Using PET-OMAD-S in UPET, we vary the share of Ca replaced by Sr for CaF2 (fluorite) until its Young's modulus comes to 108 GPa, within 1 GPa. We can run the calculations at 0, 25, 50, 75 and 100 %, and at no other settings.

We start at 0 % and obtain 111 GPa. Since the first run already used a setting at the edge of the range and gave too high a value, only one direction is left. The run with 50 % gives 99 GPa.

The target lies between the results at 0 % and 50 %, so we try 25 %, which lies between them. It gives 106 GPa. Neither 0 % nor 25 % gives a result within the tolerance, although the target of 108 GPa lies between them and no setting lies between the two. Of these, 25 % is closest, with 106 GPa. Drawing a straight line between the two results, the target would be reached at about 15 %.